Which of these 11 crystals that contain sulfur has a minimum direct gap of 3.087 eV, within 0.090 eV? We find out by running vdW-DF-cx in VASP on one candidate at a time. The structures we start from come out of an earlier relaxation with r2SCAN, not with the method used here. The mean atomic mass is known for each crystal, and we list it below:

```
candidate  structure  mean atomic mass (u)
In4TeSe2S         Cm                 97.11
MgZnS2         I-42d                 38.45
BaZrS3          Pnma                 64.95
Ag2S            Cmcm                 82.60
Cd2SeS          P3m1                 83.96
Cd6TeS5           C2                 80.20
YVS4        I4_1/amd                 44.68
ZnBeS2         I-42d                 34.63
Y2CdS4        spinel                 59.78
CdZnS2         I-42d                 60.48
TiSn3S8         R-3m                 55.04
```

If we look at earlier results for crystals that contain sulfur, a higher mean atomic mass mostly comes with a smaller minimum direct gap. We choose the next candidate with that in mind. We start with MgZnS2, and its minimum direct gap comes out at 2.742 eV. The result is below the target, so we go for a lower mean atomic mass. With ZnBeS2, at 34.63 u, we get 3.107 eV. Here we find it: this is the crystal we are after.